This page records a search among 8 crystals that contain sulfur for a degree of spin polarisation near the Fermi level of 34.67 %, within 2.00 %. Each candidate is calculated in turn with PBEsol in CP2K. All structures had been relaxed beforehand, with rev-vdW-DF2.

Known values of mean atomic mass for all candidates are given in the following table.

```
candidate  structure  mean atomic mass (u)
VPtS4          P-3m1                    62
ZrTiVS6         P3m1                    42
VReTe2S2       P-6m2                    93
ReMoS4         P-6m2                    68
ReWS4          P-6m2                    83
VReSe2S2       P-6m2                    77
NbReSe2S2      P-6m2                    84
VWS4           P-6m2                    61
```

For crystals that contain sulfur, earlier results indicate that the degree of spin polarisation near the Fermi level is mostly lower when the mean atomic mass is higher. This trend was applied when selecting candidates. The first candidate is VReTe2S2, for which 23.39 % is obtained. Too low a value is found, so the search moves to a lower mean atomic mass. For NbReSe2S2, with 84 u, 17.40 % is obtained. With NbReSe2S2, the result moved away from the target instead of toward it. The mean atomic mass is evidently not all that counts, and further candidates are tried. With the result below the target, ReMoS4 is calculated next, as its mean atomic mass of 68 u is lower. This yields 14.01 %. For ReMoS4, the value moved away from the target, contrary to the rule of thumb. The mean atomic mass is therefore not the only factor, and the search goes on. With the result below the target, VWS4 is calculated next, as its mean atomic mass of 61 u is lower. This yields 34.40 %. This crystal is therefore the one that was sought, and the search ends after four runs.